# Search among crystals that contain oxygen for a given elastic constant C11

The question is which of 12 crystals that contain oxygen has an elastic constant C11 of 74.42 GPa, within 10.00 GPa. The elastic constant C11 is calculated for one candidate at a time with SevenNet-0 in SevenNet 0.13.0. Each candidate's formation energy, known from earlier calculations, appears in the following table.

```
candidate,structure,formation energy (eV/atom)
TiTaPb2O6,P4/mmm,-2.243
YTlAgAuO4,P-6m2,-1.387
HfTiPb2O6,R3m,-2.468
Ca3MgO4,P4/mmm,-2.846
Zn3SnO4,P3m1,-1.319
BaCaScNbO6,R3,-3.087
HfO2,P4_2/nmc,-3.534
Sr4Sb2O,I4/mmm,-1.587
MgHgO2,R-3m,-1.514
GaBiO4,P3_121,-1.049
GaAuSn2O6,R3,-1.230
SrZrAl2O6,P4/mmm,-2.935
```

Among crystals that contain oxygen, a higher formation energy has mostly gone with a lower elastic constant C11 in earlier results. The choice of candidates follows this trend.

Starting with BaCaScNbO6, the calculation gives 252.99 GPa. This is too high, so a crystal with a higher formation energy is next: Sr4Sb2O, with -1.587 eV/atom. It gives 75.53 GPa. That value lies close enough to 74.42 GPa, and this crystal ends the search after two runs.